This section describes how I searched for the biaxial strain in the (0001) plane at which the minimum direct gap of AlN (wurtzite) equals 4.370 eV within 0.040 eV, with calculations at the LDA level in FLEUR. The crystal structures had been relaxed with PBEsol before these calculations. Only -2, -1, 0, +1 and +2 % can be used as settings.

A first run at 0 % results in 4.138 eV.
The value is too low. Since one run alone does not indicate the direction, I tried +1 % next and obtained 3.933 eV.
Drawing a straight line through the two most recent results puts the target at roughly -1.1 %. The nearest setting I can use is -1 %. It gives 4.343 eV.
The run at -1 % gives 4.343 eV, which meets the target of 4.370 eV.

For reference, all of these runs are collected in the following table in the order I made them.

```
strain (%)	minimum direct gap (eV)
0	4.138
1	3.933
-1	4.343
```